The target is an elastic constant C12 of 26.3 GPa with a tolerance of 1.0 GPa, among 8 crystals with the rock-salt structure that contain phosphorus. Calculations use PBEsol in VASP 6.6.1, one candidate at a time. From earlier calculations, the candidates have the following formation energies:

```
candidate  formation energy (eV/atom)
YP                            −1.6781
SnP                           −0.0771
GaP                           −0.0591
BP                             0.5498
LaP                           −1.5611
GdP                           −1.6401
AlP                           −0.3674
ScP                           −1.5440
```

Earlier results for crystals with the rock-salt structure that contain phosphorus show that those with a higher formation energy mostly have a higher elastic constant C12. This guides the choice.

For BP, the first candidate, the calculated elastic constant C12 is 144.4 GPa. This is too high, so the next candidate has a lower formation energy: YP, at −1.6781 eV/atom. It gives 27.1 GPa. YP gives 27.1 GPa and thus meets the target of 26.3 GPa.